The strain along [001] under uniaxial stress needed for a chosen volume per atom in V6CoNi (Pm-3)

The question is at which strain along [001] under uniaxial stress the volume per atom of V6CoNi (Pm-3) reaches 12.829 Å³, within 0.010 Å³. We answer it with PET-OMat-S calculations in UPET. The available runs are at 0, +1, +2 and +3 % only.

The first run, at 0 %, gives 12.620 Å³. The value so far is too low. Since stretching a crystal usually gives it more volume, the next setting to try is +1 %, and it gives 12.692 Å³.

A straight line through the last two runs reaches the target at about +2.9 %. The nearest available setting is +3 %, and it gives 12.835 Å³. That is within the tolerance, so the search stops here.